# A survey of crystals of space group C2/c for a target density

Which of 11 crystals of space group C2/c attains a density of 3.5 g/cm³, within a tolerance of 0.2 g/cm³? Candidates are calculated in turn, at the PET-OMat-S level in UPET.

For each candidate, the mean atomic mass is available beforehand, as shown below.

| candidate | mean atomic mass (u) |
|---|---|
| Na3BSeS2 | 31.84 |
| ZrSiGe | 63.98 |
| SrLaI4 | 122.36 |
| TiVO4 | 27.13 |
| Li2SnO3 | 30.10 |
| YTaO4 | 55.64 |
| Y2GeO5 | 41.30 |
| Mg3Sc2N4 | 24.32 |
| CdNiSi2O6 | 32.33 |
| Zn2As3I | 80.40 |
| LiInW2O8 | 51.45 |

In earlier results for crystals of space group C2/c, the mean atomic masses and densities have mostly risen together, a higher mean atomic mass usually meaning a higher density. The selection follows this pattern. We begin with Li2SnO3, which gives 4.9 g/cm³. Being too high, the result points towards a lower mean atomic mass. The choice falls on Mg3Sc2N4 (24.32 u), which gives 3.2 g/cm³. Being too low, the result points towards a higher mean atomic mass. The choice falls on TiVO4 (27.13 u), which gives 4.3 g/cm³. The search therefore closes here. For the wanted crystal, the evidence gathered thus far and the guiding rule indicate a mean atomic mass somewhere between 24.32 u and 27.13 u, and no remaining candidate has one in that interval. The nearest value obtained was 3.2 g/cm³, for Mg3Sc2N4.